At which share of Ga replaced by In does the lattice parameter a of AlGa2As2P (Pm) reach 7.00 Å, within 0.02 Å? Calculations with PBEsol in VASP answer this. Runs can only be done at 0, 25, 50, 75 and 100 %. Nothing in between is available.

The first run, at 100 %, gives 7.20 Å. With the first run at an extreme setting giving too high a value, there was only one way to go, and 50 % was run next, giving 7.03 Å.

The value moved toward the target without reaching it. Going further, to 0 %, gives 6.85 Å. The runs at 0 % and 50 % fall on either side of the target. A run at 25 %, between the two, yields 6.94 Å. No available setting meets the tolerance. The neighbours 25 % and 50 % bracket 7.00 Å, and of these 50 % comes closest at 7.03 Å. Linear interpolation puts the target near 42 %.

For reference, the runs are collected here in the order in which they were carried out.

```
share replaced (%)  a (Å)
100                  7.20
50                   7.03
0                    6.85
25                   6.94
```